## NbW3Te2Se6 (Pm): control of the volume per atom by variation of the strain along [010] under uniaxial stress

The question addressed here is which strain along [010] under uniaxial stress yields a volume per atom of 21.15 Å³ for NbW3Te2Se6 (Pm), within 0.02 Å³. It is answered by PBE+D3(BJ) calculations in VASP. Only the settings -1.6, -0.8, 0, +0.8 and +1.6 % could be sampled in the runs.

The initial run is performed at 0 % and gives 21.26 Å³. Because stretching a crystal usually gives it more volume, and the current value is too high, the search was moved to -0.8 %. There, 21.14 Å³ was obtained. Since the deviation from 21.15 Å³ is within the tolerance, this setting was accepted and the search was terminated after two runs.